### Searching crystals that contain aluminium for a target estimated Vickers hardness

The aim is to find, among 10 crystals that contain aluminium, one with an estimated Vickers hardness of 4.5 GPa, to within 0.2 GPa. Candidates are calculated one after another with PET-OMat-S, using UPET. From previous calculations, the formation energies of the candidates are:

| candidate | structure | formation energy (eV/atom) |
|---|---|---|
| Al2Ga2Sb3As | R3m | -0.1930 |
| Al3GaSb2As2 | P-4m2 | -0.2829 |
| Al4As3P | Pmm2 | -0.5141 |
| Al3P2N | I-4m2 | -0.6781 |
| AlIn3P4 | P-43m | -0.3246 |
| Al4Ga2SbAs5 | P3m1 | -0.3508 |
| GaAlN2 | Pmn2_1 | -0.9880 |
| Al2Ga6In4Sb9As3 | Cm | -0.1637 |
| Al2Ga3Sb3P2 | Cm | -0.2518 |
| Al2GaIn3As3P3 | P31m | -0.3075 |

For crystals that contain aluminium, earlier results suggest that formation energy and estimated Vickers hardness move in opposite directions: a higher formation energy usually means a lower estimated Vickers hardness. This is how the candidates are chosen. For AlIn3P4, the first candidate, the result is 5.2 GPa. That is above the target, so the next candidate has a higher formation energy: Al2GaIn3As3P3, at -0.3075 eV/atom. It gives 4.9 GPa. Too high, so a higher formation energy is wanted next. Al2Ga3Sb3P2, with -0.2518 eV/atom, gives 5.1 GPa. Against expectation, the result for Al2Ga3Sb3P2 is further off. So more than the formation energy matters, and we keep searching. Since the value lies above the target, we take Al2Ga2Sb3As, whose formation energy is higher at -0.1930 eV/atom. Its result is 4.6 GPa. Since this lies within the tolerance, the search ends with this crystal.